Out of 10 crystals that contain aluminium, which one has a band gap of 1.53 eV within 0.10 eV? Candidates are calculated one at a time with PW91 in VASP 6.6.1 to answer this.

The table below lists the mean nearest-neighbour distance for each candidate, taken from earlier calculations.

```
candidate,mean nearest-neighbour distance (Å)
AlGa2As3 (I-4m2),2.4834
AlAs (zinc blende),2.4813
AlTlAsP (Pmm2),2.4938
MgAl2O4 (spinel),1.9390
GaAlAs2 (P-4m2),2.4820
AlGa2P2N (Imm2),2.1824
AlN (zinc blende),1.9051
TaAl2Rh (P4/mmm),2.7778
Al5CuWMo (P4/mmm),2.6720
Al3InO6 (R3),1.9100
```

Earlier results for crystals that contain aluminium show that those with a larger mean nearest-neighbour distance mostly have a smaller band gap, which helps guide the choice of the next candidate. For the first candidate, Al3InO6, the calculated band gap is 3.54 eV. The result is too high, so a crystal whose mean nearest-neighbour distance is larger comes next. That is AlAs (2.4813 Å), which gives 1.51 eV. This crystal fits the requirement, so no further candidates need to be checked.